For Ba2PbO4 (I4/mmm), the aim is to find the share of O replaced by F at which the lattice parameter a comes to 4.391 Å within 0.003 Å. Calculations with PBE, carried out in Quantum ESPRESSO, settle the matter. Runs are possible at no settings other than 0, 5, 12.5 and 25 %, so the question can be answered only to within the spacing of this set.

At 25 %, the starting point, the result is 4.485 Å.

The search began at an end of the available settings, where the result proved too high. With every remaining option on the opposite side, the natural next step was 12.5 %, and it produced 4.401 Å.

Moving on in the same direction, as the last step did not go far enough, we reach 0 %, where the calculation gives 4.384 Å.

The last two runs, joined by a straight line, suggest that the target is reached at about 5.1 %. We therefore take 5 %, the nearest setting, and obtain 4.391 Å.

The result falls within the tolerance of the target, and the search is complete after four runs.